We look for the share of Sb replaced by Bi that brings the formation energy of SbSBr (Pnma) to -0.717 eV/atom, allowing a deviation of 0.006 eV/atom. The runs are PBE+D3(BJ) calculations carried out in VASP 6.6.1. Here the available settings are 0, 25, 50, 75 and 100 %, and results exist for no others.

Starting at 50 %, the result is -0.680 eV/atom. That lies above the target. To learn which way to move, we add a run at 75 %, which gives -0.706 eV/atom. The direction was right, but the step was too small. Going on to 100 % yields -0.735 eV/atom. Since no further setting lies between 75 % and 100 %, and neither of their results is within the tolerance of the target, no setting satisfies the condition. The closest is 75 %, which gives -0.706 eV/atom. Linear interpolation between the two results suggests that -0.717 eV/atom would be met at about 84 %.